### Which of the crystals that contain indium has the required effective hole mass

This search goes through 9 crystals that contain indium one at a time, calculating the effective hole mass with r2SCAN+rVV10 in the unnamed plane-wave code, until one reaches 0.152 mₑ within 0.020 mₑ. The crystal structures had been relaxed beforehand with PBEsol. Previous calculations provide the band gap for every candidate, listed below.

| candidate | band gap (eV) |
|---|---|
| La2ScInO6 (P2_1/c) | 4.84 |
| Lu3InN4 (C2/c) | 1.37 |
| Sc4Al2GaInN8 (P2/m) | 1.26 |
| AlIn4As2P3 (R3m) | 0.87 |
| BaHfIn2O6 (P4/mmm) | 1.37 |
| Sc3Ga2InN6 (Cm) | 1.80 |
| AlIn6As7 (I-4m2) | 0.39 |
| Al2GaIn2P5 (R3m) | 1.51 |
| Al2GaInBP5 (R3m) | 0.36 |

Among earlier results for crystals that contain indium, those with a larger band gap mostly have a larger effective hole mass, which guides the choice here.

Starting with Al2GaIn2P5, we obtain 0.283 mₑ. Too high. A smaller band gap should help, so AlIn4As2P3 (0.87 eV) comes next, giving 0.160 mₑ. That identifies the crystal sought, and no further candidates are needed.